We searched for the pressure that brought the lattice parameter b of Mg3Zn2Cd3S8 (C2/m) to 3.7230 Å, to within 0.0040 Å, using PBE calculations in VASP 6.6.1. Only a fixed set of settings was available for the simulations: 0, 1.5, 3, 4.5 and 6 GPa.

The initial run was made at 0 GPa and gave 3.7414 Å. The value so far was too high. Since pressure usually shortens the lattice parameters, the next run used 3 GPa, which gave 3.7012 Å.

According to a linear estimate from the last two points, the target lay at about 1.4 GPa. The run at 1.5 GPa, the nearest setting, gave 3.7216 Å. That was close enough to 3.7230 Å, and the search ended after three runs.